Finding the pressure that gives Ba2SiO4 (Pnma) the wanted lattice parameter b

At which pressure does the lattice parameter b of Ba2SiO4 (Pnma) reach 5.592 Å, within 0.009 Å? To answer this I ran calculations with PBEsol in Quantum ESPRESSO 7.5. Only the settings 0, 2, 4 and 8 GPa can be run, and no values in between.

The first run, at 2 GPa, gave 5.716 Å. It is known that pressure usually shortens the lattice parameters. As the value was too high, the next run used 8 GPa, and the result was 5.591 Å. As this is within the tolerance, no further runs were needed. The search took two runs in total.